The question is at which pressure the density of BaTiO3 (cubic perovskite) comes to 6.04 g/cm³, within 0.02 g/cm³. It was answered by calculations with PBE using the unnamed code. Runs are restricted to the settings -2, -1, 0, 0.9, 2.1, 4.5, 9, 15, 22.5 and 30 GPa.

At 0 GPa, the first calculation yielded 5.96 g/cm³. The result up to this point was too low. This, together with the fact that pressure raises the density, led to 2.1 GPa being calculated next, and 6.04 g/cm³ was obtained. The target of 6.04 g/cm³ was thus met within the tolerance, and no further runs were made.